## Bulk modulus of MgSiP2 (I-42d) as a function of share of P replaced by As

The share of P replaced by As at which the bulk modulus of MgSiP2 (I-42d) reaches 62.4 GPa, within 0.7 GPa, is sought by calculations with PBEsol in the unnamed plane-wave code. Only the settings 0, 25, 50, 75 and 100 % are available for runs.

The first run, at 0 %, gives 75.3 GPa. 25 % was chosen next and gave 71.8 GPa. It was selected because the first run, made at an extreme setting, gave a value that was too high, which leaves only the settings on one side.

A linear estimate from the last two runs places the target at about 92 %. The run is made at 100 %, the nearest available setting, and gives 62.2 GPa. The tolerance is met, and the search is concluded after three runs.